**Finding a crystal with a set formation energy among crystals that contain potassium**

We searched 11 crystals that contain potassium for one with a formation energy of -1.2835 eV/atom (within 0.0800 eV/atom). Candidates were calculated one after another with MACE-MPA-0 in MACE 0.3.16.

Each candidate's volume per atom had been calculated earlier. These values are given below.

```
candidate          volume per atom (Å³)
K2La2BiSb (Imm2)                  36.34
K2TaNbO6 (Amm2)                   13.38
KLiTa2O6 (R32)                    12.40
K4BiAsO5 (Amm2)                   22.52
K3I2Br (P-3m1)                    43.28
RbKPd3Te4 (Fdd2)                  31.30
KAlSn2O6 (P4/mmm)                 13.10
KZr2BiO6 (Pmm2)                   15.10
KTi2BiO6 (C2/m)                   16.84
K2MnAuCl6 (P-3m1)                 27.93
KMgBO3 (P6_3/mmc)                 11.36
```

Among crystals that contain potassium, a larger volume per atom had mostly gone with a higher formation energy in earlier results, and we chose candidates accordingly.

We started with KLiTa2O6, which gave -2.7769 eV/atom. Since the result was too low, we chose RbKPd3Te4, with a larger volume per atom (31.30 Å³). Its result was -0.6361 eV/atom. Joining the last two results by a straight line gave a volume per atom of about 25.58 Å³. We took K2MnAuCl6, the nearest remaining candidate at 27.93 Å³, and got -1.2816 eV/atom. That matched the target of -1.2835 eV/atom, and no further crystals were checked.